# Finding the share of Sn replaced by Si that gives Ge11Sn5 (Pm) its wanted density

At which share of Sn replaced by Si does the density of Ge11Sn5 (Pm) reach 4.90 g/cm³, within 0.05 g/cm³? Calculations with r2SCAN+rVV10 in VASP answer this. The available runs use 0, 40, 60, 80 and 100 %, and nothing lies in between.

A first run at 100 % returns 4.47 g/cm³.

The search starts at the end of the available range, but the value there is too low. As a result, every remaining candidate lies on one side, and 60 % comes next. It yields 4.93 g/cm³.

With this value inside the tolerance, no further run is needed.

An interpolation between the runs places exactly 4.90 g/cm³ at about 62.6 %.